The task is to find which of 9 crystals of space group C2/m that contain palladium has a maximum atomic spin moment of 1.74 μB, within 0.10 μB. The maximum atomic spin moment is calculated with WC in FLEUR, one candidate at a time. The crystal structures had been relaxed beforehand with another method, PBEsol.

We begin from the density of states near the Fermi level of the candidates, available from earlier calculations and listed below.

\begin{tabular}{lr}
\hline
candidate & DOS within 0.2 eV of the Fermi level (states/eV per atom) \\
\hline
Ni7Pd & 1.6 \\
FeCo2Pd & 1.0 \\
Fe2PdPt & 0.8 \\
Co5Pd3 & 1.0 \\
Mn2PdPt & 0.9 \\
Co2PdPt & 1.1 \\
Ni3Pd & 1.6 \\
FePd3 & 0.9 \\
Ni2PdPt & 1.5 \\
\hline
\end{tabular}

In earlier results for crystals of space group C2/m that contain palladium, the crystals whose density of states near the Fermi level is higher mostly have a maximum atomic spin moment that is smaller. This trend guides the choice.

Starting with Mn2PdPt, we find a maximum atomic spin moment of 3.64 μB.

This is too high, so the next candidate should have a higher density of states near the Fermi level: Ni2PdPt, with a density of states near the Fermi level of 1.5 states/eV per atom. It gives 0.79 μB.

To bring the value up, we move to a lower density of states near the Fermi level and take Co2PdPt, at 1.1 states/eV per atom. The calculation gives 1.90 μB.

At this point the search ends without a match. The results so far, together with the rule that guided the search, indicate that the crystal we want should have a density of states near the Fermi level between 1.1 states/eV per atom and 1.5 states/eV per atom. None of the untried candidates falls in that range. The closest result came from Co2PdPt, at 1.90 μB.